Target: volume per atom of 14.8 Å³, within 0.4 Å³, among 14 crystals that contain terbium. Method PBE, program VASP, one candidate per run. Already available for all candidates is the mean atomic mass:

```
candidate            mean atomic mass (u)
TbAlFe (Amm2)                          81
TbMn2OsB4 (Cmcm)                       63
TbNi4As12 (Im-3)                       76
TbNi4Si (Cmmm)                         70
TbAl2Fe4 (P4_2/mnm)                    62
TbO2 (fluorite)                        64
TbFe11Mo (Imm2)                        67
Sm2TbMn2Ge3 (Cmcm)                     98
TbMn4Al8 (I4/mmm)                      46
TbCr6Si6 (P6/mmm)                      49
TbVB4 (Pbam)                           42
SmTbFe (P2_1/c)                       122
Tb2Fe12P7 (P-6)                        57
TbNi4C4 (P4_2/nmc)                     49
```

Earlier results for crystals that contain terbium show that those with a higher mean atomic mass mostly have a larger volume per atom. This trend, which holds for crystals that contain terbium, was used to guide the choice. The first candidate is TbNi4As12. Its volume per atom comes out as 18.0 Å³. This is too high, so a crystal with a lower mean atomic mass is taken next: TbAl2Fe4, with 62 u. It gives 14.8 Å³. The crystal sought is therefore this one. No further candidates were examined.